Problem: at which share of Sr replaced by Ca does the density of Sr (fcc) reach 1.65 g/cm³, within 0.06 g/cm³? I answer this with PET-OMAD-S calculations in UPET. For the calculations, I am limited to 0, 33.3, 66.7, 83.3 and 100 %.

I start at 83.3 %, which gives 1.89 g/cm³. The value is above the target. To learn which direction lowers it, I run a second point at 66.7 % and get 2.11 g/cm³. This took the result further from the target. I go to 100 % on the other side and obtain 1.64 g/cm³. I am now within the tolerance of the target and stop after three runs. Interpolating between the runs, I would expect exactly 1.65 g/cm³ at about 99.3 %.

Here is the full list of runs, kept in the order I ran them.

| share replaced (%) | density (g/cm³) |
|---|---|
| 83.3 | 1.89 |
| 66.7 | 2.11 |
| 100 | 1.64 |